# Tuning the density of states near the Fermi level of LaFe2P2 (I4/mmm) by biaxial strain in the (001) plane

This search looks for the biaxial strain in the (001) plane giving LaFe2P2 (I4/mmm) a density of states near the Fermi level of 0.719 states/eV per atom, with a tolerance of 0.005 states/eV per atom. Each run is a PBE calculation in VASP. Runs can only be done at -1.6, -0.8, 0, +0.8 and +1.6 %. Nothing in between is available.

At 0 % the calculation returns 0.733 states/eV per atom. The value is above the target. With only one point the direction is unknown, so we try -1.6 %, which gives 0.790 states/eV per atom.

Wrong direction. Going to the other side, at +0.8 %, gives 0.710 states/eV per atom. Closing this one unmatched. +0.8 % is the closest result (0.710 states/eV per atom), but like its neighbour it sits outside the tolerance. Since 0.719 states/eV per atom lies between the results for 0 % and +0.8 %, a straight-line estimate puts it at about +0.49 %.